## Finding a crystal with a target minimum optical phonon frequency among crystals of four elements

Which of 11 crystals of four elements has a minimum optical phonon frequency of 25.74 cm⁻¹, within 4.00 cm⁻¹? We calculate the minimum optical phonon frequency of one candidate at a time with MACE-MPA-0 in MACE. The following table collects the bulk modulus of each candidate, as known from earlier calculations.

<table>
<tr><th>candidate</th><th>structure</th><th>bulk modulus (GPa)</th></tr>
<tr><td>Zr2HfTaN4</td><td>P-6m2</td><td>276.6</td></tr>
<tr><td>Cd4HgSe2S3</td><td>R3m</td><td>45.0</td></tr>
<tr><td>TiVCrN3</td><td>P3m1</td><td>244.2</td></tr>
<tr><td>Mg4SiSnO8</td><td>F-43m</td><td>157.8</td></tr>
<tr><td>Zn3Be2Se4S</td><td>R3m</td><td>64.9</td></tr>
<tr><td>MnZnCd2Te4</td><td>Cm</td><td>37.6</td></tr>
<tr><td>Ta2Au2P3Cl3</td><td>Amm2</td><td>57.8</td></tr>
<tr><td>NbSi4Ge4C</td><td>R3m</td><td>73.2</td></tr>
<tr><td>NiIrSiGe</td><td>Pmm2</td><td>147.5</td></tr>
<tr><td>Hf2Ta3NbC6</td><td>Cm</td><td>332.8</td></tr>
<tr><td>LiMgPtSn</td><td>F-43m</td><td>83.6</td></tr>
</table>

In earlier results for crystals of four elements, candidates whose bulk modulus is higher mostly have a minimum optical phonon frequency that is higher. This guides which one the search tries.

The search starts with NbSi4Ge4C. Its minimum optical phonon frequency is 32.93 cm⁻¹.

That is too high, so we pick a crystal with a lower bulk modulus: Ta2Au2P3Cl3, with 57.8 GPa. It gives 25.51 cm⁻¹.

That matches the target of 25.74 cm⁻¹, and the search ends after two runs.